## Screening crystals of three elements for a target effective electron mass

Which of these 15 crystals of three elements comes to an effective electron mass of 0.323 mₑ within 0.030 mₑ? Candidates are taken one at a time, with WC calculations in SIESTA.

The table below gives the band gap of every candidate, taken from earlier calculations.

```
candidate         structure  band gap (eV)
Ca2SO                  Pmma           0.83
AgReO4               I4_1/a           1.85
MgSnAs2               I-42d           0.41
MgGeAs2               I-42d           0.52
Mg8SiGe3              Pm-3m           0.35
K3I2Br                P-3m1           3.97
CsCaF3     cubic perovskite           7.21
Na2SiO3              Cmc2_1           3.95
AlInAs2               I-42d           0.81
MgSnN2                 R-3m           1.62
GeC2O6                 C222           3.89
SrHfO3     cubic perovskite           3.64
Na5LiS6                Amm2           0.47
Ga4P3F3                  Cm           1.88
ZrHgN2                 R-3m           0.53
```

Earlier results for crystals of three elements show that those with a larger band gap mostly have a larger effective electron mass, which guides the choice here. The first candidate is GeC2O6, and its effective electron mass comes out as 0.787 mₑ. Above target, hence a candidate with a smaller band gap: Na5LiS6, with 0.47 eV, giving 0.328 mₑ. That matches the target of 0.323 mₑ. Search closed after two runs.